# GeSn4Te4Se (R3m): finding the right pressure for a target density

We want the density of GeSn4Te4Se (R3m) at 6.5 g/cm³, within 0.1 g/cm³, and need the pressure that gets us there. Method: PBE, program: VASP. The available settings are limited to 0, 1.5, 3 and 4.5 GPa, and the answer must be sought among these.

We started at 0 GPa and got 6.0 g/cm³. With the value too low and knowing that pressure raises the density, we step over to 1.5 GPa. That run gives 6.3 g/cm³. From a straight line through the two latest results, the target should be near 2.5 GPa. At 3 GPa, the closest option, the result is 6.5 g/cm³. Close enough to 6.5 g/cm³, so we're done.